Search among crystals of space group P4mm that contain silicon for a target Fermi velocity

The task is to find, among 11 crystals of space group P4mm that contain silicon, one with a Fermi velocity of 3.932 ×10⁵ m/s within 0.200 ×10⁵ m/s. The Fermi velocity is calculated with PBEsol in VASP 6.6.1, candidate by candidate. Earlier calculations give the following volume per atom for the candidates:

<table>
<tr><th>candidate</th><th>volume per atom (Å³)</th></tr>
<tr><td>CoPdSi2</td><td>12.46</td></tr>
<tr><td>CoPdSiGe</td><td>13.18</td></tr>
<tr><td>PdPtSiGe</td><td>14.89</td></tr>
<tr><td>Pd2SiGe</td><td>14.66</td></tr>
<tr><td>NiRuSi2</td><td>12.17</td></tr>
<tr><td>CoPtSiGe</td><td>13.42</td></tr>
<tr><td>CdCoIrSi</td><td>13.51</td></tr>
<tr><td>CoNiSiGe</td><td>11.84</td></tr>
<tr><td>CoPtSi2</td><td>12.69</td></tr>
<tr><td>NiRuSiGe</td><td>12.40</td></tr>
<tr><td>PtIrSiGe</td><td>14.65</td></tr>
</table>

Earlier results for crystals of space group P4mm that contain silicon show that those with a larger volume per atom mostly have a higher Fermi velocity. This guides the choice.

The first calculation, for CoPdSi2, gives 3.676 ×10⁵ m/s.

The value falls short, so we choose a larger volume per atom. CoPtSi2, with 12.69 Å³, gives 3.559 ×10⁵ m/s.

CoPtSi2 breaks the rule of thumb, moving the result away from the target. So volume per atom is not all that counts, and the search goes on. Since the value is too low, we pick CoPdSiGe, whose volume per atom is larger at 13.18 Å³. The result is 3.367 ×10⁵ m/s.

With CoPdSiGe, the value moved away from the target despite the guide, so volume per atom does not account for everything. Further candidates follow. Since the value is too low, we pick CdCoIrSi, whose volume per atom is larger at 13.51 Å³. The result is 3.972 ×10⁵ m/s.

This is the crystal that was looked for, and the search ends.